At which isotropic strain does Be2C (Fm-3m) reach a width of the top valence band of 6.19 eV, within 0.02 eV? We answer that by running PBE calculations in the unnamed plane-wave code. We can only run it at -3, -2.5, -2, -1.5, -1, -0.5, 0, +0.5, +1, +2 and +2.5 %, so those are the settings to pick from.

First try: 0 %, which gives 5.90 eV. We're under the target. To see which way things go, we try -1.5 %, and that gives 6.08 eV.

The linear estimate from the last two runs puts the target at about -2.42 %. At -2.5 %, the nearest option, we get 6.19 eV. That lands inside the tolerance around the target of 6.19 eV, so we stop.